Sought here is a crystal among 11 crystals that contain indium with a band gap of 3.0 eV, within 0.1 eV. Values come from r2SCAN in the unnamed code, one candidate at a time.

Known values of the mean nearest-neighbour distance, from earlier calculations, for each candidate:

| candidate | structure | mean nearest-neighbour distance (Å) |
|---|---|---|
| Y2InCu3O6 | C2/m | 1.9232 |
| ScAl6InN8 | Cm | 1.9108 |
| V2In4O7 | P-3m1 | 1.9639 |
| InAuO | Cmme | 2.1302 |
| GaInSe3 | P6_3/mmc | 2.5961 |
| YIn3 | Cu3Au type | 3.2638 |
| In4AsP3 | P3m1 | 2.5708 |
| In6Sb2AsP3 | P3m1 | 2.6190 |
| AlGa3In2P6 | Cm | 2.3266 |
| AlGaIn2P4 | R3m | 2.4113 |
| GaInN2 | Cm | 2.0009 |

Among crystals that contain indium, earlier results show that a larger mean nearest-neighbour distance mostly goes with a smaller band gap, and the choice follows this.

A first calculation, for In4AsP3, returns 0.7 eV. That is too low, so a crystal with a smaller mean nearest-neighbour distance is next: ScAl6InN8, whose mean nearest-neighbour distance is 1.9108 Å. It gives 3.0 eV. The search ends here, after two runs: this crystal meets the target, 3.0 eV.